## Finding a wanted maximum zone-centre phonon frequency without LO shift among crystals that contain zirconium

One candidate at a time, PBE runs in Quantum ESPRESSO look for a crystal among 10 crystals that contain zirconium with a maximum zone-centre phonon frequency without LO shift of 561 cm⁻¹, within 20 cm⁻¹. From earlier calculations, the candidates have the following volumes per atom:

```
candidate                  volume per atom (Å³)
ZrHf3O8 (P-43m)                          11.209
Li2ZrF6 (P-31m)                          11.561
ZrRu3C (Pm-3m)                           13.666
BaZrO3 (cubic perovskite)                15.150
Zr3Si5C8 (P3m1)                          12.681
ZrIrSi3 (I4mm)                           16.231
ZrC (rock salt)                          13.037
ZrCoBi (half-Heusler)                    20.040
ZrNiGe (half-Heusler)                    17.044
ZrO2 (P2_1/c)                            12.023
```

The choice is guided by earlier results for crystals that contain zirconium: a larger volume per atom has mostly come with a lower maximum zone-centre phonon frequency without LO shift.

ZrIrSi3 comes first. Its maximum zone-centre phonon frequency without LO shift is 464 cm⁻¹. Since the result falls short of the target, the next candidate is chosen with a smaller volume per atom. This is BaZrO3, with a volume per atom of 15.150 Å³, and its calculation yields 469 cm⁻¹. To go up, the next choice is ZrRu3C, whose volume per atom of 13.666 Å³ is smaller. It gives 508 cm⁻¹. A straight line through the last two results puts the target at a volume per atom of about 11.649 Å³. Of those left, Li2ZrF6 comes nearest (11.561 Å³) and gives 554 cm⁻¹. With this result the search has found its crystal, after four runs.